You wanted to know which of the 9 single layers has an effective electron mass of 0.628 mₑ, within 0.020 mₑ. Since the effective electron mass has to be calculated for one candidate at a time, I ran them one after another with PBEsol in GPAW.

Each candidate's band gap was already available from earlier calculations, and the table below lists them.

| candidate | band gap (eV) |
|---|---|
| Sb2AsPO8 | 3.4 |
| SbCl3 | 2.8 |
| GaIn2Sb3S9 | 1.0 |
| BiSb3Te4SeS | 0.6 |
| SbAs3Te3Se3 | 0.6 |
| Ba3ICl5 | 4.9 |
| Sb2As2Te2SeS3 | 0.7 |
| CsF | 4.5 |
| YTeI | 1.9 |

For single layers, earlier results show the band gap and effective electron mass mostly rise together: where the band gap is larger, the effective electron mass is mostly larger as well. That guided the choice. I started with SbAs3Te3Se3, whose effective electron mass came out at 0.096 mₑ. The value fell short, so I went on to Sb2AsPO8, whose band gap of 3.4 eV is larger. It came out at 0.715 mₑ. A linear estimate from the last two results gives a band gap of roughly 3.0 eV, so I took SbCl3, the nearest of those left at 2.8 eV, and got 0.699 mₑ. To bring the value down, the next candidate needed a smaller band gap, so I took YTeI (1.9 eV), which gave 0.616 mₑ. That matches 0.628 mₑ, so this crystal is the one the search was after.